Among 11 crystals of space group F-43m, the one with a density of states near the Fermi level of 0.52 states/eV per atom is to be found, to within 0.02 states/eV per atom. The candidates are calculated one at a time in VASP with MS-B86bl. For each candidate, the mean nearest-neighbour distance has been calculated before. The values are as follows.

| candidate | mean nearest-neighbour distance (Å) |
|---|---|
| TiAlCuIr | 2.6273 |
| ZrNi4Cu | 2.4804 |
| TiAlNiCu | 2.5665 |
| HfTiAl4 | 2.7579 |
| ZrHfAl4 | 2.8004 |
| ZrZnNi4 | 2.5006 |
| TiAlCuPt | 2.6494 |
| TiAlCuRh | 2.6246 |
| HfTaAl4 | 2.7395 |
| ZrInNi4 | 2.5648 |
| ZrNi4Sn | 2.5607 |

Earlier results for crystals of space group F-43m show that those with a larger mean nearest-neighbour distance mostly have a lower density of states near the Fermi level. This is used to guide the choice of the next candidate.

First, ZrInNi4 is calculated, and a value of 0.82 states/eV per atom is found. A larger mean nearest-neighbour distance should bring the value down, so HfTaAl4 is chosen, with 2.7395 Å. Its result is 0.46 states/eV per atom. The result lies below the target. For this reason TiAlCuPt is taken next, as its mean nearest-neighbour distance is smaller (2.6494 Å). A value of 0.40 states/eV per atom is obtained. For TiAlCuPt, the result moved away from the target rather than towards it. It can be seen that mean nearest-neighbour distance is not the only thing that matters. The search is therefore carried on. A smaller mean nearest-neighbour distance should bring the value up, so TiAlNiCu is chosen, with 2.5665 Å. Its result is 0.51 states/eV per atom. With this crystal the target is reached, so no further candidates need to be calculated.